# A search over crystals that contain calcium for a target band gap

We have 9 crystals that contain calcium. We want one with a band gap of 2.1 eV, give or take 0.1 eV. Each candidate is calculated separately with AM05 in SIESTA. All structures had already been relaxed with r2SCAN. The values here were calculated on those structures. One thing is known in advance: the mean atomic mass. This table gives it for each candidate.

```
candidate      structure  mean atomic mass (u)
Ba2SrCaLi4Bi4       C2/m                   106
Ca2LaRuO6            R-3                    42
BaCaTi2O6           Amm2                    37
CaBAs               C2/m                    42
Ba2SrCaAg4Bi4       C2/m                   139
Ba2Na4SrCaBi4       C2/m                   111
Ca3SeS2            P-3m1                    44
Ca2ZrTiO6         P4/mmm                    32
Ba2SrCaCu4Bi4       C2/m                   124
```

Here is a rule of thumb for crystals that contain calcium. When the mean atomic mass is higher, the band gap is mostly smaller. Earlier results support this, and we use it to choose. Take Ba2SrCaAg4Bi4 first. It gives 0.0 eV. The result is too low, so the next mean atomic mass should be lower. Ca3SeS2 has 44 u. It gives 2.1 eV. That is close enough to the target. This crystal is the one, and it took two runs to find.